The question is which of 12 crystals that contain germanium has a minimum direct gap of 3.6 eV to within 0.2 eV. The minimum direct gap is obtained candidate by candidate from PBE calculations in GPAW 26.7.0. The following table gives the mean nearest-neighbour distance of every candidate, as found in earlier calculations.

| candidate | mean nearest-neighbour distance (Å) |
|---|---|
| Hf2GeO6 (C222) | 1.8522 |
| In2SiGeO7 (Pm) | 1.7744 |
| SiGe3O8 (C2/m) | 1.8470 |
| SiGe (Ama2) | 2.4024 |
| Si3GeO8 (P3m1) | 1.6329 |
| GePb2O6 (C222) | 1.9062 |
| Si9Ge3N16 (P1) | 1.7572 |
| GeO2 (Pa-3) | 1.9471 |
| GePb3Te4 (P4/mmm) | 3.1441 |
| Mg4SiGeO8 (C2/m) | 1.8906 |
| NaGe3P3 (Pmc2_1) | 2.4610 |
| ScGeSbS4 (I-4m2) | 2.6216 |

Since earlier results for crystals that contain germanium show that a larger mean nearest-neighbour distance mostly comes with a smaller minimum direct gap, we choose the next candidate with this in mind. The search starts with GePb3Te4, for which the result is 0.6 eV. Since the result is below the target, we turn to a crystal with a smaller mean nearest-neighbour distance, namely SiGe (2.4024 Å). It gives 0.4 eV. The result for SiGe does not follow the expected trend and lies further from the target. So the mean nearest-neighbour distance is not all that counts, and the search goes on. Since the result is below the target, we turn to a crystal with a smaller mean nearest-neighbour distance, namely Si3GeO8 (1.6329 Å). It gives 4.6 eV. Taking the last two results as points on a straight line places the target at a mean nearest-neighbour distance near 1.8161 Å. With 1.8470 Å, SiGe3O8 is the nearest remaining candidate. It gives 1.8 eV. A linear estimate based on the last two results gives a mean nearest-neighbour distance of about 1.7094 Å, and Si9Ge3N16, with 1.7572 Å, is closest among the remaining candidates. Its result is 3.7 eV. The search is thus finished after five runs, since this crystal is the one we set out to find.